### Biaxial strain in the (001) plane required for a given strain normal to the plane of Mg4Te3S (Cm)

At which biaxial strain in the (001) plane does Mg4Te3S (Cm) attain a strain normal to the plane of -0.927 %, within 0.200 %? The question was addressed by a series of PET-OMAD-S calculations in UPET 0.3.1. Only the settings -1.5, -0.75, +0.75 and +1.5 % can be used for the runs.

Starting at -0.75 % gave 0.793 %. Because a crystal that is stretched in a plane usually gets thinner across it, a result that is too high indicates on which side the next setting lies. +1.5 % was therefore run, giving -1.728 %. From a straight line through the last two points, the target is expected at approximately +0.79 %, so the nearest available setting, +0.75 %, was used next, giving -0.880 %. The target of -0.927 % is thereby met within the tolerance, and the search was stopped.